Goal: among 13 films that contain tantalum, find one whose density of states near the Fermi level is 0.957 states/eV per atom within 0.020 states/eV per atom. Calculations use PBEsol in the unnamed plane-wave code, one crystal at a time.

Here is the mean nearest-neighbour distance of each candidate, taken from earlier calculations.

| candidate | crystal structure | film | mean nearest-neighbour distance (Å) |
|---|---|---|---|
| ZrTaCu(100) | I4mm | 7.2 Å | 2.7074 |
| Ta5CoMo4(110) | – | 9 Å, Co at the surface | 2.6439 |
| TaWMoP3(11-20) | P3m1 | 8.1 Å | 2.4135 |
| TaMoN(110) | P4/nmm | 6.5 Å | 2.1212 |
| TaVO4(010) | Cmmm | 10.0 Å | 1.9368 |
| TiTaC(11-20) | – | 9 Å, Ta at the surface | 2.0788 |
| TaSiGe(0001) | – | 9 Å, Si at the surface | 2.5814 |
| Ta2BP(11-20) | R-3m | 8.3 Å | 2.2691 |
| Ta3CN2(010) | Cm | 8.9 Å | 2.1284 |
| Ta2NbTe6(010) | C2/m | 3.6 Å | 2.6635 |
| TaFe2MoSi4(001) | – | 9 Å, Ta at the surface | 2.3386 |
| TaW(010) | P2/m | 20.4 Å | 2.7210 |
| Ta2NbWMo2(010) | Cmm2 | 6.9 Å | 2.7229 |

We use a trend from earlier results for films that contain tantalum: where the mean nearest-neighbour distance is larger, the density of states near the Fermi level is mostly higher.

First candidate: TaFe2MoSi4(001), with 0.710 states/eV per atom.

Too low. Next is Ta2NbWMo2(010), whose mean nearest-neighbour distance is larger, at 2.7229 Å. The result is 0.953 states/eV per atom.

The result meets the target of 0.957 states/eV per atom, so this is our crystal.